Finding the thickness of a film with (110) faces that gives ZnNi (P4/mmm) a chosen mean nearest-neighbour distance

Which thickness of a film with (110) faces gives ZnNi (P4/mmm) a mean nearest-neighbour distance of 2.477 Å? A deviation of up to 0.001 Å is accepted. The mean nearest-neighbour distance is calculated with PET-OMat-S in UPET. Runs are possible only at 3.8, 5.8, 7.7 and 9.6 Å.

The first setting tried is 3.8 Å. It yields 2.463 Å.

The result is too low, and the first run sat at the edge of the range. So only one direction is left. Running 5.8 Å gives 2.476 Å. That is within the tolerance, so no further run is needed. Total: two runs.